This search looks for the share of S replaced by Se at which the lattice parameter a of Mg3ZnS4 (Pm-3m) equals 5.34 Å within 0.01 Å. Each run is a SevenNet-l3i5 calculation in SevenNet. Runs are possible at 0, 25, 50, 75 and 100 %, and at no settings outside this list.

The run at 25 % comes first and gives 5.28 Å.

Too low so far. I need a second point to see the direction, and the run at 50 % gives 5.34 Å.

The value is within the tolerance, which completes the search in two runs.